Which of 13 crystals of space group C222 reaches a volume per atom of 15.94 Å³, within 0.50 Å³? To answer this, the volume per atom is calculated with SevenNet-0 in SevenNet 0.13.0, one candidate after another.

The table below lists the candidates together with their mean atomic mass, which is already known.

```
candidate,mean atomic mass (u)
Ta4Al11Ni,67.46
Ba2Si3Ge,71.92
Ti2GeO6,29.37
Hf2GeO6,58.40
HfNb3O8,48.77
MgZn2O3,33.84
GaAlSb2,85.06
CuAuSn8,121.02
HfV3Si4Ge4,61.18
Zr2GeO6,39.01
K4AuPd3Pb4,125.12
HfTiNb2O8,45.01
ZrHfNb2O8,48.63
```

Among crystals of space group C222, a higher mean atomic mass has mostly gone together with a larger volume per atom in earlier results, which provides a guide for the search. The first candidate is K4AuPd3Pb4, and its volume per atom is calculated to be 27.22 Å³. Since this is too high, a crystal with a lower mean atomic mass is taken next: HfV3Si4Ge4, with a mean atomic mass of 61.18 u, which gives 14.62 Å³. A straight line through the last two results puts the target at a mean atomic mass of about 67.88 u. Among the remaining candidates, Ta4Al11Ni comes nearest, with 67.46 u, and it gives 15.67 Å³. The search therefore ends with this crystal, which matches the target of 15.94 Å³ after three runs.